### Screening of crystals that contain germanium for a prescribed bulk modulus

Sought is the crystal among 15 crystals that contain germanium with a bulk modulus of 85.8 GPa, within 6.0 GPa. The bulk modulus is calculated one candidate at a time with SevenNet-0 in SevenNet. The table below lists the formation energy of every candidate, as obtained in earlier calculations.

| candidate | formation energy (eV/atom) |
|---|---|
| MgSiGeSnN4 (P1) | -0.448 |
| ZrHfSiGeO8 (Pmmm) | -2.612 |
| Pd6Si2Ge (P-62c) | -0.635 |
| Ge11Sn (Cm) | 0.015 |
| MnNi2Pd3Ge3 (Amm2) | -0.327 |
| PtRuSiGe (Pmn2_1) | -0.572 |
| Zr2GeO6 (P-3m1) | -2.541 |
| Pd2Pt2Si3Ge (Pm) | -0.578 |
| HfSiGePbO8 (P-1) | -2.044 |
| HfSi2GeO8 (Immm) | -2.501 |
| Hf2GeSnO8 (P2/m) | -2.593 |
| Ge11C (P3m1) | 0.220 |
| NiSiGe (P4/nmm) | -0.294 |
| MgZnSiGeO6 (R3) | -2.154 |
| SiGeSn2N4 (Pma2) | -0.184 |

Among crystals that contain germanium, a higher formation energy has mostly been found together with a lower bulk modulus in earlier calculations, and the search is guided accordingly.

First, PtRuSiGe is calculated. Its bulk modulus is 138.9 GPa. This is too high, so a crystal with a higher formation energy is taken next: Ge11C, with 0.220 eV/atom. It gives 55.7 GPa. The linear estimate based on the last two results is a formation energy of -0.067 eV/atom. Ge11Sn, with 0.015 eV/atom, is the closest candidate left, and 41.6 GPa is obtained. Contrary to the rule of thumb, Ge11Sn lies further from the target, which shows that the formation energy alone does not decide. The search goes on. Since the value is too low, MgSiGeSnN4 is calculated next for its lower formation energy of -0.448 eV/atom. The result is 106.8 GPa. A straight line through the last two points meets the target at a formation energy of about -0.299 eV/atom. The nearest remaining crystal is NiSiGe (-0.294 eV/atom), which gives 123.4 GPa. The result for NiSiGe moved away from the target, against the rule of thumb, so the formation energy is not all that counts. The search is continued. Since the value is too high, SiGeSn2N4 is calculated next for its higher formation energy of -0.184 eV/atom. The result is 89.3 GPa. This crystal is therefore the one that was sought, and the search ends.